## The effective hole mass of crystals of four elements: a screening for a target value

Out of 13 crystals of four elements, one is sought whose effective hole mass equals 2.5 mₑ within 0.1 mₑ. The effective hole mass is computed candidate by candidate with r2SCAN in VASP 6.6.1.

For each candidate, earlier calculations provide the band gap. They are summarised below.

| candidate | band gap (eV) |
|---|---|
| NbAg3Te3Se (Ima2) | 1.2 |
| Cd3HgSe2S2 (Pmm2) | 0.7 |
| CsRbAl2Cl6 (F-43m) | 2.4 |
| Na2Mg2SbP (P4mm) | 1.3 |
| YNbNi2Sn2 (R3m) | 0.5 |
| LaLuIn2O6 (I-42m) | 2.9 |
| La3GeN3O2 (Fmm2) | 2.3 |
| ScGaIn2N4 (Pm) | 1.3 |
| MgZnCd2Se4 (P1) | 1.6 |
| TiSiGeO6 (P2) | 4.7 |
| Zn3Cd2Te3Se2 (Cm) | 1.2 |
| ZnPbSeS (Pmm2) | 0.7 |
| AgHgSCl (Pmma) | 1.7 |

Among crystals of four elements, the band gap and the effective hole mass mostly rise together, according to earlier results. The search uses this relation.

For the first candidate, Cd3HgSe2S2, the effective hole mass is 0.2 mₑ. Since the result is too low, a candidate with a larger band gap is chosen. TiSiGeO6 has a band gap of 4.7 eV and gives 2.5 mₑ. This crystal is therefore the one sought, and the search ends.